Target: a mean nearest-neighbour distance of 1.841 Å for CaSeO3 (Pnma), within 0.008 Å. The setting varied is share of Se replaced by S, and each run uses MACE-MPA-0 in MACE. Only the following settings can be calculated: 0, 25, 50, 75 and 100 %.

At 100 %, the first result is 1.720 Å. The first run used a setting at one end of the available range, and its value was too low. Only settings on one side therefore remain, and the next is 75 %, which gives 1.753 Å.

By a linear estimate the target lies at about 8 %. The nearest setting is 0 %, and it returns 1.867 Å. The straight line through the two most recent runs meets the target at about 17 %. At 25 %, the nearest setting, the result is 1.826 Å. The target of 1.841 Å sits between the results for 0 % and 25 %, two neighbouring settings, and neither is close enough. 25 % gives the nearer value, 1.826 Å. A linear fit between the two suggests about 16 %.